At which pressure does the volume per atom of InNi2Sb (P2_1) reach 15.3 Å³, within 0.1 Å³? Calculations with LDA in CP2K answer this. The available settings are 0, 3, 6, 9 and 12 GPa. No others can be used.

A first run at 9 GPa gives 14.7 Å³.

The current result is too low. Because pressure lowers the volume per atom, the search turned to 3 GPa, which gave 15.3 Å³.

This matches the target within the tolerance, so the search ends after two runs.